## Search over pressure for the lattice parameter a of In4Ni7Au (P-6m2)

In4Ni7Au (P-6m2), lattice parameter a. Want 4.274 Å, within 0.006 Å. Will scan pressure. PBEsol calculations in Quantum ESPRESSO 7.5. The available settings are 0, 4, 8, 12 and 16 GPa. Nothing in between can be run.

First run at 0 GPa: 4.325 Å. So far the value is too high. We know that pressure usually shortens the lattice parameters. That points to 4 GPa, which gives 4.292 Å. A line through the last two points hits the target near 6.2 GPa. Closest option is 8 GPa. Got 4.263 Å. Target 4.274 Å sits between 4 GPa and 8 GPa. No available setting in between. Neither result is within the tolerance. Closest: 8 GPa, 4.263 Å. Straight-line estimate for the target: about 6.5 GPa.